I looked for the strain along [0001] under uniaxial stress at which the band gap of ZnS (wurtzite) hits 2.19 eV (tolerance 0.01 eV), using PBEsol in Quantum ESPRESSO. Runs are only available at -0.5, 0, +0.5 and +1 %.

First run at +1 %, result 2.10 eV. +0.5 % comes next, because the first run sat at the limit of the settings and fell short, leaving only one side. It gives 2.13 eV. The last two runs, joined by a straight line, put the target near -0.50 %. The closest available, -0.5 %, gives 2.19 eV. That is within the tolerance, so the search stops here.